For BN (P6_3/mmc), the strain along [11-20] under uniaxial stress is sought at which its volume per atom comes to 8.67 Å³, within 0.01 Å³, by means of LDA calculations performed with SIESTA. Calculations are available only at 0, +1, +2 and +3 %, so the answer can be given only in terms of these settings.

The first setting tried is 0 %, which gives 8.54 Å³.

The present value is too low. Given that stretching a crystal usually gives it more volume, the appropriate step is towards +1 %, and the run at that setting returned 8.61 Å³.

A linear estimate from the two latest runs gives about +1.9 % for the target, and the nearest available setting, +2 %, produces 8.67 Å³.

Since this agrees with the target of 8.67 Å³ within the tolerance, no further runs are needed.